Using PBE+D3(BJ) in GPAW 26.7.0, we look for the biaxial strain in the (0001) plane that brings the maximum atomic spin moment of VSnSe4 (P-3m1) to 1.19 μB, with a tolerance of 0.01 μB. The available settings are limited to -3.6, -2.4, -1.2 and 0 %.

Starting at 0 %, the result is 1.29 μB.

The value from the first run, made at one end of the range of settings, is too high. The remaining candidates all lie on one side of it. Taking -2.4 % next, we get 1.19 μB.

That is within the tolerance, so the search ends here.